This section determines, by calculation with LDA in VASP, the number of layers that gives WSe2 (P6_3/mmc) an ionisation energy of 5.147 eV to within 0.010 eV. The geometries on which these values rest were obtained by relaxation with rVV10. At settings other than 1, 2, 3 and 4 layers, no runs could be done.

Starting at 2 layers, one obtains 5.263 eV. As the value is too high and its dependence on the setting is not yet known, a second calculation is performed at 1 layer. It yields 5.385 eV. Since the result departed from the target, the direction is reversed and the next run is at 4 layers. It yields 5.153 eV. The deviation from the target is now within the tolerance, and the search is concluded.